Which of 10 crystals that contain zinc reaches a band gap of 1.732 eV within 0.060 eV? We answer this by calculating each candidate in turn with G0W0@LDA in ABINIT 10.8.3. We take the crystal structures as relaxed with PBE and do not relax them again. The following table lists the mean atomic mass, known beforehand for every candidate.

| candidate | structure | mean atomic mass (u) |
|---|---|---|
| ZnTe | zinc blende | 96.49 |
| MgZnO2 | P3m1 | 30.42 |
| ZnO | zinc blende | 40.69 |
| LiZnF3 | cubic perovskite | 25.86 |
| ZnSe | zinc blende | 72.18 |
| ZnO | rock salt | 40.69 |
| ZnCdSeS | P3m1 | 72.21 |
| Zn2SeS | P3m1 | 60.45 |
| ZnS | zinc blende | 48.72 |
| CdZnS2 | P3m1 | 60.48 |

Earlier results for crystals that contain zinc show that those with a higher mean atomic mass mostly have a smaller band gap. This guides the choice of candidates.

1. The first candidate is LiZnF3, and its band gap comes out as 2.738 eV.
2. The result exceeds the target. We therefore pick CdZnS2, whose mean atomic mass is higher at 60.48 u, and obtain 2.329 eV.
3. Since the value lies above the target, we choose a higher mean atomic mass and calculate ZnCdSeS (72.21 u), which gives 1.832 eV.
4. Too high. The next candidate, ZnTe, has a higher mean atomic mass (96.49 u) and yields 1.740 eV.

It is the crystal the search is after, so no further candidate is checked.